Which of 15 crystals of the NiAs type has a shear modulus of 40 GPa, within 6 GPa? The shear modulus is calculated with PET-OMat-S in UPET, one candidate at a time. The table below lists the mean nearest-neighbour distance for each candidate, taken from earlier calculations.

```
candidate	mean nearest-neighbour distance (Å)
ZrTe	2.9362
NbN	2.2294
SmTe	3.1667
PtSb	2.7966
CoGe	2.4043
MoAs	2.5665
PtAs	2.6452
AuSn	2.8577
ZnCo	2.5709
WN	2.2006
MoC	2.2058
CoRh	2.5918
CdSe	2.8870
ScSe	2.7620
NbP	2.5543
```

We can be guided by a trend seen before in crystals of the NiAs type: those with a larger mean nearest-neighbour distance mostly have a lower shear modulus.

1. The first candidate is MoAs, and its shear modulus comes out as 96 GPa.
2. This is too high, so we turn to a crystal with a larger mean nearest-neighbour distance: PtSb, with 2.7966 Å. It gives 24 GPa.
3. Drawing a straight line through the last two points, we expect the target near a mean nearest-neighbour distance of 2.7455 Å. The closest remaining candidate is ScSe, at 2.7620 Å, which yields 41 GPa.

This crystal meets the requirement, and we stop here after three runs.